For AgGaS2 (I-42d), which share of Ga replaced by Al brings the band gap to 2.86 eV, within 0.04 eV? Each trial is an sX-LDA calculation in VASP. The geometries come from an earlier relaxation with HSE06, not from the method used for the values. The available settings are 0, 25, 50, 75 and 100 %. There are no runs at any other setting.

Starting point: 0 %, which gives 2.06 eV. We started at one end of the settings and landed too low. So the search continues on the only side left, with 25 %, giving 2.26 eV. Right direction, too short a step. So we go on to 75 %, which gives 2.68 eV. Draw a straight line through the last two points: it hits the target near 96 %. We take 100 %, the closest setting, and get 2.88 eV. That is close enough to 2.86 eV, within the tolerance, so the search ends after four runs.